Choice of pressure to reach a specified volume per atom for TaWMo2Si8 (Cmm2)

The question addressed here is which pressure gives TaWMo2Si8 (Cmm2) a volume per atom of 13.55 Å³, to within 0.02 Å³. Runs are carried out with SevenNet-l3i5 in SevenNet. Only the settings 0, 1.5, 3 and 6 GPa are available for these runs.

Run one is made at 0 GPa and gives 13.92 Å³. The value so far is too high. Since pressure lowers the volume per atom, the next setting lies on the side this indicates, and 3 GPa gives 13.72 Å³.

On a linear estimate from the two most recent runs, the target lies near 5.6 GPa. A run at 6 GPa, the nearest available setting, gives 13.54 Å³. The result is within tolerance, which concludes the search.